**A search of crystals that contain gallium by minimum direct gap**

I used PBEsol+D3(BJ)+SOC in GPAW to find which of 8 crystals that contain gallium reaches a minimum direct gap of 0.74 eV. The tolerance was 0.04 eV, and each run covered one candidate. I took structures that had already been relaxed with PBE+D3(BJ).

This table lists the known mean atomic mass of every candidate.

```
candidate   structure  mean atomic mass (u)
GaS             P-6m2                  50.9
GaAsP2             Cm                  51.6
GaIn3Se2S2       P3m1                  79.5
Ga2TeSe           R3m                  86.5
GaSe         P6_3/mmc                  74.3
GaS          P6_3/mmc                  50.9
GaSe            P-6m2                  74.3
GaS              R-3m                  50.9
```

Among crystals that contain gallium, a higher mean atomic mass mostly goes with a smaller minimum direct gap. That is what earlier results show. It guided my choice here.

The search began with GaS (P6_3/mmc). That gives 1.57 eV. The result is above the target. I moved to a crystal with a higher mean atomic mass, GaSe (P6_3/mmc) with 74.3 u. It comes out at 0.75 eV. This is the one. The search among the crystals stops here.